The question considered here is which pressure brings the change in volume per atom of Zr2TiVSi4 (Pmm2) to −5.79 %, to within 0.30 %. It is answered by calculations in VASP 6.6.1 with PBEsol. Runs were possible at 3, 6, 9 and 12 GPa only, and the discussion below is confined to these settings.

The search begins at 3 GPa, where the result is −2.10 %. The value obtained at the extreme setting used first is too high. This leaves only the settings on one side to be examined, beginning with 6 GPa, for which the calculation gives −4.00 %. From the last two runs, a linear estimate gives about 8.8 GPa. Of the available settings, 9 GPa lies closest, and it yields −5.73 %. The deviation from the target is within the tolerance. The search is accordingly complete after three runs.